Biaxial strain in the (010) plane as a control on the density of Mg7ZnO8 (P2/m)

The task is to find the biaxial strain in the (010) plane at which Mg7ZnO8 (P2/m) has a density of 3.903 g/cm³, to within 0.020 g/cm³. The calculations use PBE in Quantum ESPRESSO. The calculations can be set up for the following settings and no others: -3, -1.5, 0, +1.5 and +3 %.

We start at +3 % and obtain 3.714 g/cm³. It is known that stretching a crystal usually lowers its density. The value so far is too low, so the next run uses 0 %, with a result of 3.894 g/cm³. The deviation from the target of 3.903 g/cm³ is within the tolerance, so no further runs are needed.